We seek the pressure for which the calculated change in volume per atom of LiInH2F2 (R3m) equals −10.343 % within 0.400 %. All runs use PET-OMAD-S in UPET 0.3.1. For this question, the available settings are 2, 4, 6 and 8 GPa only.

A first calculation at 4 GPa gives −7.558 %.

The target is lower than this. A second run, at 6 GPa, is needed to see in which direction to proceed, and it gives −10.324 %.

This agrees with the target of −10.343 % to within the tolerance, which ends the search after two runs.